## HfNbN2 (Imma): density against pressure

This search varies the pressure for HfNbN2 (Imma). The target is a density of 11.32 g/cm³, give or take 0.02 g/cm³. The calculations use PET-OMat-S in UPET 0.3.1. We can run at 0, 2.5, 5 and 10 GPa. No other settings are possible.

At 0 GPa, the first run yields 10.95 g/cm³. The current value is too low. The next setting follows from physics, because pressure raises the density. We choose 5 GPa. It yields 11.14 g/cm³.

A straight line through the last two runs reaches the target at about 9.7 GPa. The nearest available setting is 10 GPa. It gives 11.32 g/cm³. The result lies within the tolerance. No further runs are needed.

The table gives each run in the sequence in which it was done.

```
pressure (GPa)  density (g/cm³)
0                         10.95
5                         11.14
10                        11.32
```